We want to find, among 8 crystals of space group P-4m2, a crystal whose band gap is 0.585 eV, allowing 0.060 eV. The band gap is calculated for one candidate after another with WC in PySCF. Before these calculations, the structures had been relaxed with a different method, PBEsol. The table below lists the known mean atomic mass of each candidate.

| candidate | mean atomic mass (u) |
|---|---|
| ScInN2 | 46.9 |
| GaInN2 | 53.1 |
| Cd2TeS | 96.1 |
| ScAlN2 | 25.0 |
| AlInP2 | 50.9 |
| Al2BiSb | 96.2 |
| AlInAs2 | 72.9 |
| ScGaN2 | 35.7 |

For crystals of space group P-4m2, earlier results suggest that where the mean atomic mass is higher, the band gap is mostly smaller. That points us toward the next candidate.

1. The search begins with ScGaN2, whose band gap turns out to be 1.858 eV.
2. That is too high, so we turn to a crystal with a higher mean atomic mass: Cd2TeS, whose mean atomic mass is 96.1 u. It gives 0.375 eV.
3. Too low. The next candidate, AlInAs2, has a lower mean atomic mass of 72.9 u and gives 0.624 eV.

This is the crystal we were looking for, and the search ends here.